## Looking through point defects in crystals that contain silicon for a given substitution energy

Which of 13 point defects in crystals that contain silicon has a substitution energy of 0.68 eV, within 0.10 eV? To find out, the substitution energy is calculated with PBE in VASP for one candidate at a time.

The following table gives the change in volume per atom for each candidate. All values come from earlier calculations.

| candidate | crystal structure | defect | change in volume (%) |
|---|---|---|---|
| CrSi2 | P6_422 | Sn-doped, cell of 27 atoms | 3.5 |
| SiGe2Sn | P3m1 | Al-doped, cell of 36 atoms | -1.5 |
| SnSiO4 | C222_1 | Ge-doped, cell of 24 atoms | -2.7 |
| Mg4SiSnO8 | F-43m | Al-doped, cell of 28 atoms | 0.5 |
| Si5SnC6 | Cm | B-doped, cell of 24 atoms | 1.6 |
| Si3GeSn2N8 | Imm2 | Al-doped, cell of 28 atoms | 1.5 |
| ZnSiN2 | R3m | Ga-doped, cell of 28 atoms | 0.5 |
| WMo3Si4Ge4 | P4mm | Ga-doped, cell of 24 atoms | 0.7 |
| CoNi2RuSi8 | Cmmm | Ag-doped, cell of 24 atoms | 4.0 |
| ZrSi5N8 | I-4 | V-doped, cell of 28 atoms | 1.0 |
| Si2Ge3Sn | P3m1 | Al-doped, cell of 24 atoms | -2.3 |
| ScNbSi2O8 | I-4m2 | Ga-doped, cell of 36 atoms | 2.1 |
| Si7Ge3 | Imm2 | Al-doped, cell of 30 atoms | 0.4 |

For point defects in crystals that contain silicon, earlier results indicate that the substitution energy is mostly higher where the change in volume per atom is larger. The choice of candidates follows this trend. We begin with Al-doped SiGe2Sn, whose substitution energy comes out at -0.28 eV. This is too low, so the next candidate should have a larger change in volume per atom. We take Al-doped Si7Ge3, with a change in volume per atom of 0.4 %, and obtain 0.64 eV. With this value inside the tolerance, the search is complete after two runs, and this crystal is the one sought.